## Finding a crystal with a given minimum direct gap among crystals that contain selenium

Take 17 crystals that contain selenium. We look for a minimum direct gap of 1.33 eV, with a tolerance of 0.06 eV. We calculate one crystal after another with WC in FLEUR MaX-R8.1. One point on the geometry. The structures come from an earlier relaxation with PBEsol. We do know the mean atomic mass of every candidate. The table lists it:

```json
[
  {"candidate": "ZnBeSe2", "structure": "P3m1", "mean atomic mass (u)": 58.1},
  {"candidate": "Pb2TeSe", "structure": "R-3m", "mean atomic mass (u)": 155.2},
  {"candidate": "In4SeS3", "structure": "Pm", "mean atomic mass (u)": 79.3},
  {"candidate": "CdSe", "structure": "wurtzite", "mean atomic mass (u)": 95.7},
  {"candidate": "Pb3TeSe2", "structure": "P-3m1", "mean atomic mass (u)": 151.2},
  {"candidate": "Pb4Te2SeS", "structure": "P2/m", "mean atomic mass (u)": 149.4},
  {"candidate": "Mg2AlAgSe4", "structure": "I-42m", "mean atomic mass (u)": 62.4},
  {"candidate": "Pb4TeSe3", "structure": "C2/m", "mean atomic mass (u)": 149.2},
  {"candidate": "MgZnSe2", "structure": "P3m1", "mean atomic mass (u)": 61.9},
  {"candidate": "LiInSe2", "structure": "R-3m", "mean atomic mass (u)": 69.9},
  {"candidate": "BaPb3Se2S2", "structure": "R-3m", "mean atomic mass (u)": 122.6},
  {"candidate": "Zn2TeSe", "structure": "P-4m2", "mean atomic mass (u)": 84.3},
  {"candidate": "Pb3Te2Se", "structure": "I4/mmm", "mean atomic mass (u)": 159.3},
  {"candidate": "Pb2TeSe", "structure": "P-4m2", "mean atomic mass (u)": 155.2},
  {"candidate": "Mg3HgSe4", "structure": "P-43m", "mean atomic mass (u)": 73.7},
  {"candidate": "BeCdSeS", "structure": "R3m", "mean atomic mass (u)": 58.1},
  {"candidate": "La2Se3", "structure": "P-3m1", "mean atomic mass (u)": 102.9}
]
```

For crystals that contain selenium, a higher mean atomic mass mostly goes with a smaller minimum direct gap. That is what earlier results show. So it guides which candidate we pick. The first candidate is Pb4Te2SeS. Its minimum direct gap comes out at 0.37 eV. We fell short. So we pick Zn2TeSe, which has a lower mean atomic mass of 84.3 u. The result is 0.90 eV. The result is too low, so the next mean atomic mass should be lower. ZnBeSe2 has 58.1 u. It gives 2.17 eV. Use the last two results for a linear estimate. It gives a mean atomic mass near 75.4 u. The best match left is Mg3HgSe4, at 73.7 u, which gives 1.30 eV. That is close enough to the target. This crystal is the one, and it took four runs to find.